### Screening of crystals of space group P2/m that contain nitrogen for a target bulk modulus

Calculations with PET-MAD-S 1.6 in UPET are used to find, among 13 crystals of space group P2/m that contain nitrogen, one with a bulk modulus of 157 GPa within 5 GPa. Each calculation treats a single candidate.

From earlier calculations, the formation energy of the candidates is as follows.

| candidate | formation energy (eV/atom) |
|---|---|
| Ti8CN3 | -1.32 |
| TaMo3N4 | -0.68 |
| YSc4InN6 | -1.78 |
| Y2ScInN4 | -1.53 |
| V6CN5 | -1.10 |
| Y6ScAlN8 | -1.85 |
| Y4Sc3InN8 | -1.79 |
| ScInN2 | -1.07 |
| Zr2TiMoN4 | -1.52 |
| WMo3N4 | -0.47 |
| Zr3Hf3CN5 | -1.85 |
| ZrHfMo2N4 | -1.07 |
| Y6ScInN8 | -1.76 |

For crystals of space group P2/m that contain nitrogen, previous calculations indicate that the bulk modulus is mostly higher where the formation energy is higher. The candidates are selected on this basis.

The first candidate is ScInN2, whose bulk modulus comes out as 193 GPa.

The value lies above the target. Choosing a lower formation energy, the next candidate is Ti8CN3 at -1.32 eV/atom, giving 196 GPa.

The result for Ti8CN3 moved away from the target, contrary to the rule of thumb, so the formation energy alone does not determine the outcome. The search continues. Being above the target, the result points to a crystal with a lower formation energy. For Y6ScInN8, with -1.76 eV/atom, the calculation gives 156 GPa.

Since this crystal matches the target of 157 GPa, the search concludes with it.